## Finding the strain along [1-100] under uniaxial stress that gives ZrHfCN (P3m1) the density we want

We want the strain along [1-100] under uniaxial stress at which the density of ZrHfCN (P3m1) reaches 10.04 g/cm³, within 0.01 g/cm³, and we find it with optB88-vdW calculations in CP2K 2026.2. Here the calculations cover -2.4, -1.2, 0, +1.2 and +2.4 % and no other settings.

We start at -2.4 % and get 10.11 g/cm³.

Right now we are too high. Here the physics helps: stretching a crystal usually lowers its density. That points us to -1.2 %, which gives 10.05 g/cm³. We are within the tolerance now, so we can stop. In total it takes two runs.